The aim here is to find the biaxial strain in the (0001) plane at which CsLi3S2 (P-3m1) has an effective hole mass of 2.61 mₑ, to within 0.02 mₑ, using r2SCAN+SOC in VASP. We used crystal structures relaxed earlier with r2SCAN. Runs can be carried out at -2, -1, 0, +1 and +2 % but not in between or beyond these settings.

At 0 %, the starting point, the result is 2.70 mₑ. This is too high, and a single run does not show which way to go, so a second run follows at −1 %. It gives 2.62 mₑ. The result falls within the tolerance, which completes the search in two runs.